The question here is at which share of Al replaced by In the density of Al2Ga2Sb3As (R3m) reaches 4.8 g/cm³, within 0.1 g/cm³. I answered it with PET-OMat-S calculations in UPET 0.3.1. Only a fixed set of settings could be run, namely 0, 16.7, 66.7, 83.3 and 100 %.

At 100 %, the first calculation yielded 5.3 g/cm³. At the extreme setting used first, the result came out too high. This left settings on one side only, and the following run, at 66.7 %, gave 5.1 g/cm³. A straight line through the last two runs reaches the target at about 17 %. The nearest available setting is 16.7 %, and it gave 4.8 g/cm³. This is within the tolerance, so the search ended there after three runs.

The complete sequence of runs is given below.

| share replaced (%) | density (g/cm³) |
|---|---|
| 100 | 5.3 |
| 66.7 | 5.1 |
| 16.7 | 4.8 |